Here we search among 9 crystals that contain barium for a shear modulus of 87 GPa. A result within 3 GPa counts as a match. We calculate the candidates one after another with PBE in ABINIT. The following table gives one value per candidate: its formation energy, as found in earlier calculations.

| candidate | structure | formation energy (eV/atom) |
|---|---|---|
| BaMgS2 | R-3m | -1.63 |
| BaSnO3 | cubic perovskite | -2.13 |
| BaCaZr2O6 | Fm-3m | -3.17 |
| BaSi2 | P4_332 | -0.38 |
| BaSrSi4 | C222_1 | -0.37 |
| BaCaRe2H18 | P-3m1 | -0.25 |
| BaS | rock salt | -2.11 |
| BaTiO3 | cubic perovskite | -3.09 |
| CsBaI3 | cubic perovskite | -1.80 |

Earlier calculations on crystals that contain barium show a trend that guides our choice: crystals of this kind with a higher formation energy mostly have a lower shear modulus.

Our first choice is BaTiO3, and the calculation gives 107 GPa. The result is above the target. Moving to a higher formation energy leads to BaS, whose formation energy is -2.11 eV/atom. The calculation gives 25 GPa. Too low, so next comes BaSnO3 with a lower formation energy of -2.13 eV/atom, giving 89 GPa. That is within the tolerance, which means we have found the crystal we wanted.